The search looked for a minimum direct gap of 3.324 eV, within 0.300 eV, among 11 crystals that contain silicon. Each candidate was calculated in turn in GPAW at the GLLB-SC level. The calculations used structures previously relaxed with HSE06.

The mean atomic mass was already known for each candidate and is listed below.

\begin{tabular}{lrr}
\hline
candidate & structure & mean atomic mass (u) \\
\hline
SiGe & P-6m2 & 50.36 \\
Zn4SiSn3P8 & C2 & 55.85 \\
Cu2SiS3 & Cmc2\_1 & 41.89 \\
ZnAg2SiS4 & I-4 & 54.68 \\
Si3N4 & P31c & 20.04 \\
Li8SiSnO8 & Amm2 & 18.35 \\
CdSiP2 & I-42d & 50.61 \\
Mg2Si & antifluorite & 25.56 \\
SiO2 & P3\_221 & 20.03 \\
Mg2SiSnAs4 & I-4 & 61.89 \\
ZnCu2SiTe4 & I-42m & 91.37 \\
\hline
\end{tabular}

The choice of candidates followed earlier results for crystals that contain silicon, in which a higher mean atomic mass mostly came with a smaller minimum direct gap. Si3N4 was calculated first. Its minimum direct gap was 7.688 eV. To bring the value down, ZnAg2SiS4 was calculated next, its mean atomic mass being 54.68 u and thus higher. The result was 3.222 eV. This crystal matched the target of 3.324 eV, and the search was ended after two runs.